# Choosing the biaxial strain in the (001) plane to tune the maximum atomic spin moment of BaNi3O4 (Cmmm)

Question: which biaxial strain in the (001) plane gives BaNi3O4 (Cmmm) a maximum atomic spin moment of 0.18 μB, to within 0.03 μB? Runs with VASP at the LDA level settle it. Prior to these runs, each structure was relaxed with r2SCAN. The possible settings are -4.5, -3, -1.5 and 0 %, and no others.

A first calculation at 0 % yields 0.72 μB. With the first run at an extreme setting and its value too high, the search can only continue to one side. −1.5 % gives 0.59 μB. The step helped but fell short. A run further on, at −3 %, gives 0.46 μB. Continuing in the same direction to −4.5 % gives 0.19 μB, since the last step was not enough. The target, 0.18 μB, is met within tolerance, and the search ends.